The task is to find out at which pressure the volume per atom of AlIn2SbAs2 (P3m1) equals 26.992 Å³, within 0.100 Å³, using calculations with PBE in CP2K. For this question, the runs are limited to 0, 2, 4 and 6 GPa. Other settings cannot be computed here.

For a start, we try 0 GPa, which gives 29.924 Å³. The value so far is too high. Since pressure lowers the volume per atom, the next run uses 2 GPa, and it gives 28.794 Å³.

Following a straight line through the last two runs, the target should be at about 5.2 GPa. So we try 6 GPa, the nearest available setting, and get 27.054 Å³. This falls within the tolerance, so the search is finished.